# Finding the biaxial strain in the (001) plane that gives NiGe (Pnma) the wanted mean nearest-neighbour distance

Let's find which biaxial strain in the (001) plane brings the mean nearest-neighbour distance of NiGe (Pnma) to 2.3300 Å, within 0.0008 Å. The calculations use PET-MAD-S 1.6 in UPET. We can only run the calculation at a fixed set of settings, namely 0, +1, +2 and +3 %.

The first run, at 0 %, gives 2.3284 Å.

The value so far is too low. We know that stretching a crystal usually moves its atoms apart, so the next setting should lie on the side that corrects this. That points to +2 %, which gives 2.3361 Å.

The runs at 0 % and +2 % lie on either side of the target. A setting in between, +1 %, gives 2.3322 Å.

The search ends without a match. Settings 0 % and +1 % are neighbours, and the target of 2.3300 Å lies between their results, but neither result is within the tolerance. The closer of the two is 0 %, at 2.3284 Å. Drawing a straight line between the two results, the target would be reached at about +0.4 %.

Here are all the runs described above, in the order they were made.

| strain (%) | mean nearest-neighbour distance (Å) |
|---|---|
| 0 | 2.3284 |
| 2 | 2.3361 |
| 1 | 2.3322 |